### Tuning the lattice parameter c of TaSe2 (R3m) by pressure

Target: a lattice parameter c of 17.91 Å ± 0.07 Å for TaSe2 (R3m). Parameter varied: pressure. Method: r2SCAN+D3(BJ), the unnamed code. Calculations can be carried out at the following settings only: 0, 2, 4, 6 and 8 GPa.

An initial run at 0 GPa returns 19.31 Å.

The current result is too high. It is known that pressure usually shortens the lattice parameters, so the search moves to 4 GPa, where the value is 18.41 Å.

On a linear estimate the target lies at about 6.2 GPa. Of the settings available, 6 GPa is nearest. It gives 18.15 Å.

The last two runs, joined by a straight line, place the target at about 7.8 GPa. At 8 GPa, the nearest setting available, the result is 17.94 Å.

That lies within the tolerance, and no further runs are needed.